# Searching crystals of space group P3m1 for a wanted maximum zone-centre phonon frequency without LO shift

We looked for a crystal among 12 crystals of space group P3m1 whose maximum zone-centre phonon frequency without LO shift is 438.5 cm⁻¹, with a tolerance of 20.0 cm⁻¹. Each candidate was calculated in turn with PET-OMat-S in UPET 0.3.1.

For each candidate, the volume per atom is known from previous calculations:

| candidate | volume per atom (Å³) |
|---|---|
| GaAlAs2 | 23.7 |
| AlGa5SbN5 | 14.1 |
| ZnHgSeS | 25.2 |
| TaCr3CN3 | 9.1 |
| ZrHf2C2N | 12.4 |
| HgPb3S4 | 33.4 |
| Ni3CuAg2 | 13.4 |
| AlB3P2N2 | 10.1 |
| Si5Sn3 | 25.6 |
| Ta2WMoP4 | 15.2 |
| Hg6Te3Se2S | 33.2 |
| Si3Ge13 | 23.1 |

To pick candidates, we used a trend from earlier results for crystals of space group P3m1. There, a larger volume per atom mostly comes with a lower maximum zone-centre phonon frequency without LO shift.

We started with GaAlAs2, which gives 345.1 cm⁻¹.

This is lower than we want, so we went to Si3Ge13, whose volume per atom of 23.1 Å³ is smaller. We get 378.5 cm⁻¹.

This is too low, so next we tried a crystal with a smaller volume per atom: Ta2WMoP4, whose volume per atom is 15.2 Å³. It gives 436.7 cm⁻¹.

This meets the target: Ta2WMoP4 gives 436.7 cm⁻¹, which is close enough to 438.5 cm⁻¹. We needed three runs in total.